At which strain along [100] under uniaxial stress does the volume per atom of ZrSe3 (P2_1/m) reach 23.894 Å³, within 0.030 Å³? We answer this with r2SCAN+D3(BJ) calculations in VASP. The settings available for the runs are -0.75, 0, +0.75 and +1.5 %, and no others.

The search opens with a run at 0 %, which gives 23.955 Å³.

Our value is too high, and stretching a crystal usually gives it more volume. The search therefore moves to −0.75 %, where we get 23.819 Å³. We end the search without a match. The neighbouring settings −0.75 % and 0 % bracket the target of 23.894 Å³, yet both miss the tolerance. 0 % comes closest, giving 23.955 Å³, and a linear estimate puts the target at about −0.34 %.